SiO2 (rutile): finding the strain along [100] under uniaxial stress for a given minimum direct gap

The minimum direct gap of SiO2 (rutile) is to be brought to 5.05 eV, within 0.01 eV, by choosing the strain along [100] under uniaxial stress. Each run is a PBE calculation in VASP 6.6.1. The runs are restricted to -0.75, 0, +0.75 and +1.5 %, and no other settings are available.

We start at +0.75 % and obtain 4.98 eV.

This is too low, and one run does not show which way to go, so a second run is made at −0.75 %. It gives 5.05 eV.

The result agrees with the target of 5.05 eV within the tolerance, so no further runs are needed.